Finding the biaxial strain in the (010) plane at which Zn3PbTe2Se2 (Cm) reaches a target band gap

The band gap of Zn3PbTe2Se2 (Cm) should come to 0.83 eV, within 0.01 eV. Calculations in VASP 6.6.1 with PBEsol show at which biaxial strain in the (010) plane this happens. Runs are possible only at -2.4, -1.2, 0, +1.2 and +2.4 %.

At 0 %, the first result is 0.77 eV. The result falls short of the target. With one run the direction is unknown, so the next run uses +2.4 %, which gives 0.83 eV. This lies within the tolerance, so the search ends after two runs.